# Search over the biaxial strain in the (10-10) plane for a target minimum direct gap of Se (P3_221)

The aim was to find the biaxial strain in the (10-10) plane at which the minimum direct gap of Se (P3_221) reached 0.97 eV within 0.02 eV. This was determined from HSE06 calculations in VASP. Structural relaxation had been carried out beforehand with PBE+D3(BJ), and those structures were used without change. The grid of settings comprised -1.6, -0.8, 0, +0.8 and +1.6 % only.

A first calculation was made at 0 % and gave 1.15 eV. As the first result lay above the target and its dependence on the setting was not yet known, the next run was made at +0.8 %. This gave 1.06 eV. A straight line through the last two runs reached the target at about +1.60 %. The nearest available setting was +1.6 %, which gave 0.97 eV. The value was within the tolerance, and the search was complete after three runs.

In the order of execution, the runs described in this section were as follows.

```
strain (%),minimum direct gap (eV)
0,1.15
0.8,1.06
1.6,0.97
```